We seek the share of Ge replaced by Se at which the maximum gap near the Fermi level of GeO2 (rutile) reaches 2.71 eV within 0.04 eV, using calculations with GLLB-SC in GPAW 26.7.0. Before the calculations, each structure was relaxed with HSE06. Runs exist for 0, 6.25, 12.5 and 25 % and for no other setting.

Starting at 6.25 %, the result is 2.83 eV.

Too high, but with one run the direction is unknown. A second run at 25 % gives 2.54 eV.

A straight line through the last two runs reaches the target at about 14.0 %. The nearest available setting, 12.5 %, gives 2.73 eV.

The target of 2.71 eV is thus met within tolerance, after three runs.